Using LDA in FLEUR, I look for the biaxial strain in the (0001) plane at which the band gap of BN (P-6m2) equals 4.091 eV, within 0.010 eV. The crystal structures come from an earlier relaxation with r2SCAN+rVV10. You can choose among 0, +1.5, +3 and +4.5 %, since these are the settings at which runs can be done.

Starting at +3 %, I obtain 4.007 eV. I am below the target and do not yet know in which direction to go. At +4.5 % I get 3.889 eV. I fit a straight line to the last two runs and read off about +1.9 %. The run at +1.5 %, the nearest available setting, gives 4.088 eV. This meets the target of 4.091 eV within the tolerance, and the search stops.